Finding the share of Ga replaced by In that gives Ga2TeS2 (I4_1md) a chosen electronic permittivity

For Ga2TeS2 (I4_1md) I look for the share of Ga replaced by In at which the electronic permittivity comes to 6.34, within 0.04, using PBEsol calculations in the unnamed plane-wave code. The runs I have available cover 0, 25, 50, 75 and 100 % and nothing in between.

At 50 % I obtain 6.63. The result lies above the target, and a second run is needed to find the direction. At 0 % it comes out at 6.82. The direction was wrong, so I turn round and go to 100 %. This gives 6.10. Drawing a straight line through the last two results, I expect the target near 67 %. I take the closest available setting, 75 %, and get 6.36. This is near enough to 6.34, and the search is finished.